**Screening crystals of three elements by electronic permittivity**

The question was which of 10 crystals of three elements reaches an electronic permittivity of 2.61 within 0.10, and we answered it by calculating one candidate at a time with r2SCAN+D3(BJ) in the unnamed code.

Earlier calculations give the minimum direct gap of each candidate, listed below.

| candidate | minimum direct gap (eV) |
|---|---|
| MgSnO3 (R-3) | 3.79 |
| LiCuS (half-Heusler) | 1.47 |
| HfZnO3 (R-3) | 4.93 |
| AlAgO2 (P6_3/mmc) | 3.05 |
| KNbO3 (R-3) | 4.52 |
| AgGaS2 (I-42d) | 1.62 |
| LaGaO3 (R-3c) | 4.70 |
| ScAuO2 (R-3m) | 2.25 |
| CaClF (P4/nmm) | 6.29 |
| BaTiF6 (R-3m) | 5.17 |

Among crystals of three elements, a larger minimum direct gap has mostly gone with a lower electronic permittivity in earlier results, and this guides which candidate to try. The search began with AgGaS2, with a result of 6.25. The value is above the target, and the next candidate therefore has a larger minimum direct gap. For BaTiF6, with 5.17 eV, the result is 2.55. This is within the tolerance, so the crystal sought has been found after two runs.